Minimum optical phonon frequency of ZrTi3O8 (Pm) as a function of biaxial strain in the (001) plane

The biaxial strain in the (001) plane at which the minimum optical phonon frequency of ZrTi3O8 (Pm) equals 35.8 cm⁻¹, to within 0.6 cm⁻¹, is found by calculations in the unnamed code with r2SCAN. Only the following settings are available for calculation: -2.4, -1.6, -0.8 and 0 %.

First run: 0 %, result 27.2 cm⁻¹. The first run lies at a limit of the range, and its result is too low. Only one direction is left. The run at -0.8 % gives 30.4 cm⁻¹.

From the last two runs, a straight line puts the target near -2.15 %. Taking the closest setting, -2.4 %, gives 38.6 cm⁻¹. The linear estimate from the last two runs is about -1.85 %. The next run is at the nearest setting, -1.6 %, and gives 36.1 cm⁻¹. The result lies within the tolerance, and the search stops here, after four runs.